## Screening crystals of space group Imma by maximum zone-centre phonon frequency without LO shift

This entry follows a search among 11 crystals of space group Imma for a maximum zone-centre phonon frequency without LO shift of 200 cm⁻¹, to within 20 cm⁻¹. Each candidate was calculated in turn with PET-OMAD-S in UPET. Previous calculations already provide the volume per atom for all candidates. They are collected in the table.

\begin{tabular}{lr}
\hline
candidate & volume per atom (Å³) \\
\hline
WSe3 & 22.3 \\
ZrTaW & 18.5 \\
Zr4SiC & 19.6 \\
BaPbO3 & 15.8 \\
LaGaSe3 & 24.8 \\
Ti4SiC & 15.1 \\
TiSnS4 & 21.1 \\
WMoO6 & 13.9 \\
Hf4SiC & 18.7 \\
ZrNbW & 18.8 \\
Ge2SnN4 & 11.0 \\
\hline
\end{tabular}

Within crystals of space group Imma, the volume per atom and the maximum zone-centre phonon frequency without LO shift have mostly moved in opposite directions in earlier results: a larger volume per atom, a lower maximum zone-centre phonon frequency without LO shift. That helps decide where to look.

The first candidate is BaPbO3, whose maximum zone-centre phonon frequency without LO shift comes out at 576 cm⁻¹. Since the value is too high, the next candidate should have a larger volume per atom. That is WSe3, at 22.3 Å³, and it yields 295 cm⁻¹. A straight line through the last two results puts the target at a volume per atom of about 24.5 Å³. Of the crystals left, LaGaSe3 comes nearest (24.8 Å³), and it gives 213 cm⁻¹. This crystal meets the target of 200 cm⁻¹ and is the one we wanted. The search took three runs.